At which share of S replaced by Te does the density of GaCuS2 (I-42d) come to 4.8 g/cm³, within 0.1 g/cm³? This was determined from HSE12s calculations in the unnamed code. Within this study, runs can be made at 0, 25, 50, 75 and 100 % and at no other setting.

The first run, at 50 %, gives 5.3 g/cm³.
To establish a direction after this too-high value, we calculated at 100 %, obtaining 5.8 g/cm³.
That step moved away from the target. Reversing direction to 0 % yields 4.3 g/cm³.
A straight line through the last two runs reaches the target at about 33 %. The nearest available setting, 25 %, gives 4.8 g/cm³.
No further settings were tried, as this value falls within the tolerance. The search thus required four runs.